This page follows a search among 16 crystals of space group P2/m for a longitudinal speed of sound of 3.53 km/s, within 0.10 km/s. Each candidate gets its own SevenNet-0 calculation in SevenNet 0.13.0.

Earlier calculations give the volume per atom for every candidate, as the following table shows.

\begin{tabular}{lr}
\hline
candidate & volume per atom (Å³) \\
\hline
TaNb3O8 & 12.206 \\
NbW3 & 16.621 \\
BaSrHfSnO6 & 14.383 \\
LaScO3 & 14.338 \\
TaNb3Se8 & 23.514 \\
NaLiSc2F8 & 12.157 \\
In6Co2CuAu3 & 20.747 \\
MgCdB4C4 & 10.336 \\
Fe4Ni5Pt & 11.713 \\
ZrNb3O8 & 12.603 \\
TaNb3S8 & 20.882 \\
ScInCu2O4 & 13.685 \\
CoCu & 11.381 \\
TiTa7 & 18.157 \\
ZrHf3O8 & 12.873 \\
Al3Co2CuRu2 & 12.746 \\
\hline
\end{tabular}

We choose candidates using a trend from earlier results for crystals of space group P2/m: where the volume per atom is larger, the longitudinal speed of sound is mostly lower. We begin with CoCu and obtain a longitudinal speed of sound of 5.04 km/s. This is too high, so we move to a crystal with a larger volume per atom: NbW3, with 16.621 Å³. It gives 4.55 km/s. The result is too high. Next comes In6Co2CuAu3, whose volume per atom is larger at 20.747 Å³, and it yields 3.31 km/s. The result is too low. Next comes TiTa7, whose volume per atom is smaller at 18.157 Å³, and it yields 3.60 km/s. So this crystal is the one we look for, found after four runs.